# Data on PdPtSe2S2 (P2_1/c): minimum direct gap versus biaxial strain in the (001) plane

This section follows a search for the biaxial strain in the (001) plane that brings the minimum direct gap of PdPtSe2S2 (P2_1/c) to 0.698 eV, with a tolerance of 0.007 eV, based on PBEsol runs in GPAW. Runs are available at -0.8, 0, +0.8 and +1.6 % and at no other settings, which means the setting in question can only be one of these.

Starting at +1.6 %, the calculation gives 0.776 eV. With the first run placed at an extreme setting and its result too high, the remaining choices all lay on one side of it. The search therefore continued with 0 %, and the result there was 0.717 eV. A straight line through the last two runs reaches the target at about -0.52 %, so the nearest available setting, -0.8 %, is taken next and gives 0.680 eV. Here the search stops short of success: the target 0.698 eV lies between the results for -0.8 % and 0 %, with no setting in between, and neither result is within the tolerance. The closer one is -0.8 %, at 0.680 eV, and linear interpolation suggests about -0.41 %.